Question: what biaxial strain in the (0001) plane gives HfSe2 (CdI2 type) a mean nearest-neighbour distance of 2.635 Å, within 0.002 Å? The runs below use LDA as implemented in SIESTA. Runs are available at -3, -1.5, 0, +1.5 and +3 % and at no other settings.

I start at -3 % and obtain 2.623 Å. So far the result is too low. Because stretching a crystal usually moves its atoms apart, the next run used -1.5 %. It gives 2.631 Å. That moved toward the target without reaching it. The next run is further on, at +1.5 %, and gives 2.652 Å. The results at -1.5 % and +1.5 % bracket the target. I try 0 % in between and get 2.642 Å. The search ends without a match. Results for -1.5 % and 0 %, adjacent settings, fall on either side of 2.635 Å, and both are outside the tolerance. -1.5 % comes closest at 2.631 Å. Interpolating linearly between them, I estimate the target setting at about -1.0 %.

Below are the runs described above, listed from first to last.

```
strain (%)	mean nearest-neighbour distance (Å)
-3	2.623
-1.5	2.631
1.5	2.652
0	2.642
```